**A wanted volume per atom for BaSrTi2O6 (P4/mmm) by adjusting the biaxial strain in the (110) plane**

At which biaxial strain in the (110) plane does the volume per atom of BaSrTi2O6 (P4/mmm) reach 12.26 Å³, within 0.01 Å³? Runs with MACE-MPA-0+D3(BJ) in MACE 0.3.16 answer this. The choice is limited to -1.5, -1, -0.5 and 0 %, since calculations are possible at these settings and at no others.

The first run, at 0 %, gives 12.44 Å³.
It is known that stretching a crystal usually gives it more volume. Because the current value is too high, the next run used -0.5 % and obtained 12.35 Å³.
By a straight line through the last two runs, the target lies at about -1.00 %. Taking the nearest setting, -1 %, the result is 12.27 Å³.
This is within the tolerance. The search is complete after three runs.